Which of the crystals of three elements reaches a wanted electronic permittivity

I look among 10 crystals of three elements for one with an electronic permittivity of 3.83 within 0.30, calculating each candidate in turn with PBE in the unnamed code. Earlier calculations provide the minimum direct gap for each candidate, as follows.

| candidate | structure | minimum direct gap (eV) |
|---|---|---|
| Sc4GaN5 | C2/m | 1.30 |
| RbKCl2 | P4/mmm | 4.88 |
| Mg3ZnO4 | Cmmm | 3.21 |
| HfTiO4 | I4_1/amd | 3.56 |
| YAlP2 | P3m1 | 1.65 |
| AgBiO2 | P6_3/mmc | 1.66 |
| Na5LiS6 | Amm2 | 1.61 |
| Na2CO3 | C2/m | 3.87 |
| ScBN2 | P3m1 | 2.45 |
| SrMgF4 | Cmc2_1 | 6.77 |

My choice was guided by earlier results for crystals of three elements. In these, a larger minimum direct gap mostly comes with a lower electronic permittivity.

YAlP2 comes first, and its electronic permittivity is 8.60. Since the value is above the target, I choose RbKCl2, whose minimum direct gap is larger at 4.88 eV. Its result is 2.28. Drawing a straight line through the last two results, I expect the target at a minimum direct gap of about 4.09 eV. Na2CO3, with 3.87 eV, is nearest and gives 2.33. The result is too low. I move to a smaller minimum direct gap and try Mg3ZnO4 (3.21 eV), which gives 3.68. It matches the target of 3.83, so the search ends with this crystal.